The task: among 10 crystals of space group P3m1 that contain phosphorus, find one whose lattice parameter a is 4.0833 Å, within 0.0100 Å. We run SevenNet-l3i5+D3(BJ) in SevenNet 0.13.0 for one crystal at a time. The mean atomic mass is already known for every candidate. Here it is:

| candidate | mean atomic mass (u) |
|---|---|
| Al4As3P | 45.46 |
| SiPbP2 | 74.31 |
| Al3AsP2 | 36.30 |
| GaAlP2 | 39.66 |
| AlIn3P4 | 61.92 |
| AlIn2P3 | 58.26 |
| Zn2PBr | 60.41 |
| Zn2PCl | 49.30 |
| Al3P2N | 26.15 |
| GaInP2 | 61.62 |

Earlier results for crystals of space group P3m1 that contain phosphorus show that those with a higher mean atomic mass mostly have a larger lattice parameter a. We use this to guide the choice.

1. The first candidate is GaAlP2. Its lattice parameter a comes out as 3.8432 Å.
2. We are below the target. So we look for a higher mean atomic mass. AlIn3P4, at 61.92 u, gives 4.0798 Å.

This is the crystal we were looking for.